Which of 12 crystals of space group I4_1md has a volume per atom of 16.0 Å³, to within 0.3 Å³? We calculate the volume per atom for one candidate at a time, using PBE in SIESTA 5.4.2. We can make use of the mean atomic mass, which is known for every candidate and given in this table.

| candidate | mean atomic mass (u) |
|---|---|
| WAs | 129.4 |
| LaAlGe | 79.5 |
| MoAs | 85.4 |
| TaAlO4 | 45.3 |
| NbNO | 41.0 |
| TaGe | 126.8 |
| WMoN | 97.9 |
| NbP | 61.9 |
| PdF4 | 36.5 |
| TaP | 106.0 |
| TiTaO4 | 48.8 |
| TaAs | 127.9 |

In earlier results for crystals of space group I4_1md, the mean atomic mass and the volume per atom mostly rise together, with a higher mean atomic mass going with a larger volume per atom. This tells us which candidate to pick.

We start with WMoN, whose volume per atom comes out as 12.2 Å³. That is too low, so we pick a crystal with a higher mean atomic mass: WAs, whose mean atomic mass is 129.4 u. It gives 16.8 Å³. Fitting a straight line to the last two results, we expect the target near a mean atomic mass of 123.9 u. We try TaGe, the nearest remaining candidate at 126.8 u, and get 18.3 Å³. The result for TaGe has moved away from the target, against the rule of thumb, so mean atomic mass is not all that counts. We carry on with the search. Since the value is too high, we look for a lower mean atomic mass. TaP has 106.0 u, and its result is 15.9 Å³. This is close enough, so this crystal is our answer after four runs.